A density of 7.72 g/cm³, within 0.01 g/cm³, is targeted for Nb2C (CdI2 type) by varying the biaxial strain in the (0001) plane. All runs were made in the unnamed plane-wave code with r2SCAN. Only a fixed set of settings can be used for the runs, namely -1, -0.5, 0, +0.5 and +1 %.

The first run, at 0 %, gives 7.75 g/cm³.

The value so far is too high. Since stretching a crystal usually lowers its density, the next run uses +1 %, which gives 7.64 g/cm³.

From a straight line through the two most recent results, the target should be met near +0.27 %. The run was made at +0.5 %, the nearest possible setting, giving 7.70 g/cm³.

The search ends without a match. The settings 0 % and +0.5 % are neighbours and bracket the target of 7.72 g/cm³, yet both results lie outside the tolerance. +0.5 % comes closest, giving 7.70 g/cm³, and linear interpolation places the target at about +0.30 %.